Selecting from crystals that contain tungsten by maximum zone-centre phonon frequency without LO shift

This example searches 12 crystals that contain tungsten for a maximum zone-centre phonon frequency without LO shift of 655.44 cm⁻¹, within 30.00 cm⁻¹. Using UPET with PET-OMat-S, we calculate the candidates one by one.

The following table lists the candidates together with their mean atomic mass, which is already known.

| candidate | mean atomic mass (u) |
|---|---|
| Cr2WN3 (P-6m2) | 55 |
| ZrWSi2Ge2 (C2) | 79 |
| TaWMoC2 (R3m) | 97 |
| NbWO5 (I4mm) | 51 |
| Ga3In3WO12 (R3) | 49 |
| Cr2WB3 (Amm2) | 53 |
| V2CrWN2 (P4mm) | 61 |
| MnWB8 (P2/m) | 33 |
| TiWSi2Ge2 (F222) | 72 |
| WMo (Cmmm) | 140 |
| Co3W (Cu3Au type) | 90 |
| Hf2W2CN3 (P-6m2) | 97 |

Earlier results for crystals that contain tungsten show that those with a higher mean atomic mass mostly have a lower maximum zone-centre phonon frequency without LO shift, and this guides the choice of candidates.

We begin with ZrWSi2Ge2. Its maximum zone-centre phonon frequency without LO shift comes out as 381.22 cm⁻¹. As the value falls short of the target, a crystal with a lower mean atomic mass is chosen next. This is NbWO5, at 51 u, and the result is 920.16 cm⁻¹. Joining the last two results with a straight line points to a mean atomic mass near 65 u. The closest remaining candidate is V2CrWN2, at 61 u, which yields 626.45 cm⁻¹. This crystal therefore meets the target, and the search stops after three runs.